Formation energy across crystals of space group I-4m2: locating a target value

Which of 14 crystals of space group I-4m2 reaches a formation energy of -2.69 eV/atom, to within 0.10 eV/atom? Candidates are calculated in turn with PBEsol in VASP.

The following table collects the volume per atom of each candidate from earlier calculations.

| candidate | volume per atom (Å³) |
|---|---|
| SnAsO4 | 12.97 |
| GePb3C2 | 22.55 |
| YNbO4 | 14.53 |
| InSnO4 | 14.46 |
| SmGa2FeNi | 16.53 |
| CaNiAuP2 | 16.07 |
| Al3Ga4As6P | 22.42 |
| NaLu2AgO4 | 12.89 |
| Cd5Te3Se2 | 31.75 |
| EuLuV2Se8 | 27.00 |
| SnBiO4 | 15.54 |
| GaIn2As2P | 25.38 |
| Mg4PNCl2 | 16.97 |
| Al5In2As7 | 24.31 |

For crystals of space group I-4m2, earlier results link a larger volume per atom with a higher formation energy in most cases, which indicates where to look next. Al5In2As7 comes first and gives -0.35 eV/atom. The next candidate, NaLu2AgO4, has a smaller volume per atom of 12.89 Å³, chosen because the last result was too high. Its result is -2.64 eV/atom. After two runs, NaLu2AgO4 gives -2.64 eV/atom and meets the target.